**Crystals of space group P-6m2: a search on density**

We look for a crystal among 12 crystals of space group P-6m2 with a density of 4.615 g/cm³. A deviation of up to 0.300 g/cm³ is accepted. Each candidate is calculated separately with VASP at the PBE level. Each candidate comes with a known mean atomic mass, shown here.

| candidate | mean atomic mass (u) |
|---|---|
| Co7Si4 | 47.72 |
| AlGaAg2O4 | 47.06 |
| VMnZnAl9 | 34.51 |
| CdNi2Cu2Ge | 71.59 |
| Ti2PBr | 51.65 |
| InCo3AgBi | 101.41 |
| La4As2O3 | 83.72 |
| NaInPCl | 51.06 |
| MgVCu2O4 | 33.29 |
| CaMg4Mn | 32.04 |
| MgSnO2 | 43.75 |
| TaPbSe2 | 136.52 |

In earlier results for crystals of space group P-6m2, candidates whose mean atomic mass is higher mostly have a density that is higher. We rely on this when choosing.

For InCo3AgBi, the first candidate, we get 10.245 g/cm³. Above target. The next choice is CaMg4Mn, with a lower mean atomic mass of 32.04 u. Its result is 2.166 g/cm³. A linear estimate from the last two points suggests a mean atomic mass near 53.07 u. The closest remaining crystal is Ti2PBr, at 51.65 u. The result is 5.016 g/cm³. A straight line through the last two results puts the target at a mean atomic mass of about 48.89 u. Of the remaining candidates, Co7Si4 comes nearest (47.72 u). It gives 6.994 g/cm³. With Co7Si4, the value moved away from the target. This shows that the mean atomic mass is only a rough guide. Since the value is too high, we look for a lower mean atomic mass. MgVCu2O4 has 33.29 u. It gives 4.718 g/cm³. The result is close enough to the target. So this crystal is the one we wanted.